The runs below search 11 crystals that contain nickel for one whose transverse speed of sound is 2.788 km/s, allowing 0.020 km/s either way. Each run covers one candidate and uses MEAM in LAMMPS.

The table below lists the volume per atom of each candidate, taken from earlier calculations.

```
candidate           volume per atom (Å³)
Co7Ni2 (P-31m)                    11.027
Ni2Pd (P-3m1)                     12.480
Fe2Co2Ni (C2/m)                   11.452
MnFeCo2Ni4 (Pmm2)                 11.253
Al2CoNi (P2/m)                    11.860
MnFeCo3Ni3 (P-4m2)                11.257
Ni3Pd (Pmmn)                      12.077
Ni3Pd (P6_3/mmc)                  12.080
MnFeCoNi5 (Pmm2)                  11.268
NiPd (WC type)                    13.212
CoNi7 (Fm-3m)                     10.952
```

Among crystals that contain nickel, earlier results suggest that the transverse speed of sound mostly falls as the volume per atom rises. The search uses this to choose the next candidate.

NiPd is calculated first, with a result of 2.532 km/s. To bring the result up, the search picks a crystal with a smaller volume per atom: Ni2Pd (12.480 Å³). It gives 2.695 km/s. By a linear estimate from the last two results, the target corresponds to a volume per atom near 12.062 Å³. The closest remaining candidate is Ni3Pd (Pmmn) (12.077 Å³), which yields 2.793 km/s. This is the crystal that was looked for, found after three runs.